### A maximum zone-centre phonon frequency without LO shift target and a screen of crystals that contain molybdenum

The question is which of 10 crystals that contain molybdenum has a maximum zone-centre phonon frequency without LO shift of 674.63 cm⁻¹, within 20.00 cm⁻¹. The maximum zone-centre phonon frequency without LO shift is calculated with SevenNet-l3i5 in SevenNet 0.13.0, one candidate at a time.

Here is the mean nearest-neighbour distance for each candidate, taken from earlier calculations:

| candidate | structure | mean nearest-neighbour distance (Å) |
|---|---|---|
| Zr2MoN3 | Immm | 2.2341 |
| Ti3Mo3Si2C4 | P-3m1 | 2.2150 |
| Ti2MoN3 | Immm | 2.1243 |
| NbCo6Mo | P-6m2 | 2.4868 |
| Re3MoTe4S4 | R3m | 2.4995 |
| Zr3Mo3Si2C4 | P-3m1 | 2.2868 |
| Hf3Mo3Si2C4 | P-3m1 | 2.2817 |
| WMo | CsCl type | 2.7515 |
| LaMoSb3 | Pbcm | 2.9493 |
| TiMo6 | Fmmm | 2.7189 |

Earlier results for crystals that contain molybdenum show that those with a larger mean nearest-neighbour distance mostly have a lower maximum zone-centre phonon frequency without LO shift, which helps guide the choice.

First up is Hf3Mo3Si2C4, which gives 618.99 cm⁻¹.

The value falls short, so the choice falls on Ti3Mo3Si2C4, which has a smaller mean nearest-neighbour distance of 2.2150 Å. It gives 681.55 cm⁻¹.

Close enough: this is the crystal that was wanted.